Which of the crystals that contain selenium has the wanted transverse speed of sound

Among 14 crystals that contain selenium, which has a transverse speed of sound of 3.91 km/s? We accept a deviation of 0.04 km/s. The transverse speed of sound comes from MACE-MPA-0 calculations in MACE 0.3.16, one candidate at a time. We already know the volumes per atom from earlier calculations. They are:

| candidate | volume per atom (Å³) |
|---|---|
| Mn2CdSe2S (Imm2) | 26.38 |
| Pb4Se3S (Pm-3m) | 29.54 |
| Mn3CdSe4 (P3m1) | 27.51 |
| ZnNiSe2 (R-3m) | 17.57 |
| Zn8SeS6O (F-43m) | 19.47 |
| Zr4SeC2S (P-3m1) | 16.06 |
| Cd3Se2S (I-4m2) | 28.86 |
| Mg2ZnCdSe4 (I-42m) | 26.96 |
| ZnCdSeO (I2_12_12_1) | 19.46 |
| TaRuSe4 (P2_1/c) | 19.76 |
| PdSe2 (Pa-3) | 20.42 |
| Mg2ZnCdSeS3 (Amm2) | 24.06 |
| MgZnHg2Se4 (Pmm2) | 28.12 |
| Rh3IrSb4Se4 (R3) | 20.39 |

Earlier results for crystals that contain selenium link the two properties: a larger volume per atom usually means a lower transverse speed of sound. We use this to choose. We start with Mg2ZnCdSe4, which gives 2.08 km/s. The result falls short of the target, so a smaller volume per atom is needed. Zr4SeC2S has 16.06 Å³ and gives 3.91 km/s. This crystal fits. No further candidate is needed.